The band gap of BaSrTi2O6 (R3m) should come to 3.366 eV (tolerance 0.010 eV). The biaxial strain in the (0001) plane is varied, and each setting is calculated with HSEsol in the unnamed plane-wave code. Relaxation of the structures was done separately, with PBEsol, before the runs listed here. The available settings are -2, -1, 0, +1 and +2 %, and no others can be run.

Run 1, at 0 %, yields 3.511 eV. The value is above the target. To learn the direction, +2 % is tried next and gives 3.638 eV. Straight-line estimate: -2.3 %. The run at -2 %, nearest to it, yields 3.361 eV. This meets the target of 3.366 eV. Search ends.

In the order they were carried out, the runs were as follows.

```
strain (%)  band gap (eV)
0                   3.511
2                   3.638
-2                  3.361
```